**Candidates from films with (100) faces for a required density of states near the Fermi level**

Search over 10 films with (100) faces for a density of states near the Fermi level of 1.040 states/eV per atom, to within 0.030 states/eV per atom. Calculations: PBE in Quantum ESPRESSO, one crystal at a time.

Table of mean nearest-neighbour distances for the candidates, taken from earlier calculations:

| candidate | crystal structure | film | mean nearest-neighbour distance (Å) |
|---|---|---|---|
| WP2(100) | C2/m | 7.4 Å | 2.4351 |
| NbO2(100) | C2/m | 18.5 Å | 1.9301 |
| TiAl2Cu(100) | Imm2 | 8.2 Å | 2.5699 |
| W2MoSi6(100) | C2/m | 11.8 Å | 2.5089 |
| Ta4NiRu(100) | I422 | 12.5 Å | 2.5861 |
| ZrPtSi2(100) | Pmn2_1 | 6.1 Å | 2.5539 |
| NiPt2Mo(100) | – | 9 Å, Ni at the surface | 2.6063 |
| NbMo(100) | Cmmm | 6.5 Å | 2.6467 |
| Ti3NbN4(100) | I4/mmm | 4.3 Å | 2.0836 |
| TiGe2(100) | Fddd | 5.1 Å | 2.4456 |

Guide for the search: among films with (100) faces, the mean nearest-neighbour distance and the density of states near the Fermi level have mostly risen together in earlier results, a larger mean nearest-neighbour distance going with a higher density of states near the Fermi level. The first crystal calculated is W2MoSi6(100), giving 0.351 states/eV per atom. That is below the target. Moved to a larger mean nearest-neighbour distance with NbMo(100), at 2.6467 Å. Result: 1.920 states/eV per atom. From a linear estimate the target should lie at a mean nearest-neighbour distance of about 2.5694 Å. The nearest candidate still untried is TiAl2Cu(100), at 2.5699 Å, which gives 0.881 states/eV per atom. The last two results, joined by a straight line, meet the target at a mean nearest-neighbour distance of about 2.5817 Å. Of the remaining crystals, Ta4NiRu(100) (2.5861 Å) is closest. It gives 1.054 states/eV per atom. This crystal meets the target of 1.040 states/eV per atom. Search ended after four runs.